We screened 11 crystals of space group P4/mmm that contain silver for a density of states near the Fermi level of 0.61 states/eV per atom, within 0.04 states/eV per atom, by calculating one candidate at a time with PBEsol in FLEUR. Each candidate is listed below together with its known mean atomic mass.

| candidate | mean atomic mass (u) |
|---|---|
| SrIn2Ag | 106.28 |
| NiCu2Ag | 73.41 |
| Mn3Cu5Ag2 | 69.83 |
| Ag2PtIr | 150.76 |
| V2InAgO6 | 42.06 |
| Al4CuAg | 46.56 |
| Co2Ag | 75.25 |
| SrZn2Ag | 81.56 |
| Na3Ag2 | 56.94 |
| Co2NiAg | 71.11 |
| Al2CoAg | 55.19 |

Candidates were chosen according to earlier findings for crystals of space group P4/mmm that contain silver, in which a higher mean atomic mass mostly accompanied a higher density of states near the Fermi level.

1. The search started with Al2CoAg and obtained 0.35 states/eV per atom.
2. As the result was too low, Co2NiAg followed, with a higher mean atomic mass of 71.11 u. It gave 1.37 states/eV per atom.
3. A straight line through the last two results placed the target at a mean atomic mass of about 59.25 u. Of the remaining candidates, Na3Ag2 came closest, with 56.94 u, and gave 0.29 states/eV per atom.
4. A linear estimate from the last two results indicated a mean atomic mass of about 61.14 u. The nearest remaining candidate, Mn3Cu5Ag2 (69.83 u), yielded 0.59 states/eV per atom.

This crystal was accordingly the one sought, and no further candidates were examined after four runs.